The workflow calculates the ionisation energy of 11 films that contain gallium, one at a time. It stops when a result lies within 0.040 eV of 6.236 eV. The calculations use r2SCAN in VASP 6.6.1. For each candidate, the mean nearest-neighbour distance is already known from earlier calculations. The table shows these values.

```
candidate        crystal structure    film  mean nearest-neighbour distance (Å)
GaSb(110)              zinc blende  10.8 Å                               2.6415
Ga6As5P(010)                    Cm  17.9 Å                               2.4066
GaAlP2(11-20)                 P3m1   9.6 Å                               2.3301
GaBP2(11-20)                   R3m   3.5 Å                               1.9751
AlGaSbAs(11-20)               P3m1   4.2 Å                               2.4488
GaInSbP(11-20)                P3m1   8.4 Å                               2.4926
AgGaS2(110)                  I-42d  12.0 Å                               2.3139
Ga2InAs3(010)                 Imm2  12.5 Å                               2.4707
GaAs(001)                     Pa-3   7.1 Å                               2.4238
GaP(11-20)                wurtzite   5.7 Å                               2.3243
Al2GaAsP2(010)                Imm2   5.9 Å                               2.3610
```

Earlier results for films that contain gallium show that those with a larger mean nearest-neighbour distance mostly have a lower ionisation energy. This guides the choice of candidates.

Candidate one is GaAs(001). It yields 5.492 eV. The value is too low. AgGaS2(110) is calculated next, because its mean nearest-neighbour distance of 2.3139 Å is smaller. The result is 6.224 eV. This crystal is the one that was looked for. The search ends here.